This search goes through 15 crystals that contain vanadium, one at a time, until one shows a formation energy of -0.6197 eV/atom within 0.0300 eV/atom. Method: PBE+D3(BJ) in GPAW.

Known mean nearest-neighbour distance of the candidates, taken from earlier calculations:

```
candidate,mean nearest-neighbour distance (Å)
HfVW2S8 (Pmm2),2.408
VAsF (P3m1),2.251
VMoTe3S (P3m1),2.590
ZrVSe2S2 (Pm),2.458
VAlSe4 (P2/m),2.485
HfVSe3S (Pm),2.484
VWTe2S2 (P3m1),2.489
VWS4 (P-6m2),2.376
VSbS4 (P6_3/mmc),2.509
TiVS4 (P2/m),2.363
VBiP2Br2 (P-6m2),2.672
NbVSe4 (P-6m2),2.541
ZrVTe2Se2 (Pm),2.618
VInN2Cl2 (Cm),2.066
V2Se3S (P3m1),2.435
```

Among crystals that contain vanadium, a larger mean nearest-neighbour distance has mostly gone with a higher formation energy in earlier results, so that guides which candidate to try.

Starting with VAsF: -1.0896 eV/atom. Since the value is too low, VSbS4 is tried next for its larger mean nearest-neighbour distance of 2.509 Å. It gives -0.4327 eV/atom. The last two results give a linear estimate of about 2.436 Å for the mean nearest-neighbour distance. Among the remaining crystals V2Se3S is closest, at 2.435 Å. It gives -0.7667 eV/atom. Linear estimate from the last two results: a mean nearest-neighbour distance of about 2.468 Å. Next is ZrVSe2S2 (2.458 Å), the closest left, with -1.1167 eV/atom. Contrary to the rule of thumb, ZrVSe2S2 moved away from the target, so the mean nearest-neighbour distance is not all that matters. The search continues. To raise the result, the next crystal has a larger mean nearest-neighbour distance: VAlSe4, at 2.485 Å. Its calculation gives -0.5991 eV/atom. This is the crystal sought, and the search ends.